The question is at which biaxial strain in the (11-20) plane the minimum direct gap of ScZnInO4 (R3m) reaches 1.73 eV, within 0.01 eV. We answer it with PBEsol calculations in VASP. The set of possible runs is limited to 0, +0.75, +1.5 and +2.25 %.

Our first setting is 0 %, and it gives 1.79 eV.

So the opening run was at the edge of the range, and it gave too high a value. There is no room to go further out, which means every remaining candidate is on one side. We take +1.5 % next and get 1.68 eV.

Using a straight line through the two latest runs, we'd expect the target at about +0.82 %. We run the nearest setting, +0.75 %, and get 1.74 eV.

That meets the target of 1.73 eV within the tolerance. The search took three runs in total.

The runs from the steps above are collected in the table below, in order.

```
strain (%)  minimum direct gap (eV)
0                              1.79
1.5                            1.68
0.75                           1.74
```